The question is which of 9 crystals of space group Pm has a density of states near the Fermi level of 0.245 states/eV per atom to within 0.020 states/eV per atom. The density of states near the Fermi level is obtained candidate by candidate from rev-vdW-DF2 calculations in CP2K. Each candidate has already had its mean nearest-neighbour distance calculated, and these earlier results are summarised below.

```
candidate    mean nearest-neighbour distance (Å)
PtIrSiGe                                   2.451
Pt3IrSi2Ge2                                2.446
ReMoS4                                     2.399
ZrHfPdSi                                   2.646
Si2GeC                                     2.054
ZrHfTaSi                                   2.691
HfTa3Si2Ge2                                2.561
VPtSiGe                                    2.486
ZrSnSe2S2                                  2.594
```

Within crystals of space group Pm, those with a larger mean nearest-neighbour distance have in earlier results mostly shown a higher density of states near the Fermi level, so the mean nearest-neighbour distance serves as a guide when choosing among the candidates. For the first candidate, ZrHfTaSi, the calculation gives 0.900 states/eV per atom. The result is too high, so we pick ReMoS4, which has a smaller mean nearest-neighbour distance of 2.399 Å. Its calculation gives 0.489 states/eV per atom. Since the result is above the target, we turn to a crystal with a smaller mean nearest-neighbour distance, namely Si2GeC (2.054 Å). It gives 0.164 states/eV per atom. After three runs, the search stops without finding the crystal it was meant to find. The rule behind the search and the values obtained so far place the wanted mean nearest-neighbour distance between 2.054 Å and 2.399 Å, but no remaining candidate has a mean nearest-neighbour distance in that range. Of the crystals computed, Si2GeC came closest, with 0.164 states/eV per atom.